The aim is to find which of 17 crystals of space group R-3 has a band gap of 5.178 eV within 0.200 eV. Calculations with mBJ in VASP treat the candidates one after the other. All calculations use structures that we first relax with PBE. The candidates and their known mean atomic mass are as follows.

```
candidate,mean atomic mass (u)
Al3GaO6,25
Na6CuAgO4,31
Li16Nb2N8O,16
Na2Sr6BiSbO12,50
AlGaO3,29
LiPF6,19
KBiO3,59
TaNbAg2O6,59
Al2O3,20
SrSnB2O6,32
MgSiO3,20
Li16Ta2N8O,22
ZnSiO3,28
MgSnO3,38
MgSnB2O6,26
ZnSnO3,46
LiBiO3,53
```

The choice of candidates follows a trend seen in earlier results for crystals of space group R-3. In these, a higher mean atomic mass usually comes with a smaller band gap.

The first candidate is LiPF6, whose band gap comes out at 11.119 eV. A higher mean atomic mass should lower the result, so we calculate LiBiO3, with 53 u, and find 2.237 eV. A lower mean atomic mass should raise the result, so we calculate SrSnB2O6, with 32 u, and find 5.225 eV. With this result inside the tolerance, the search identifies this crystal and concludes after three runs.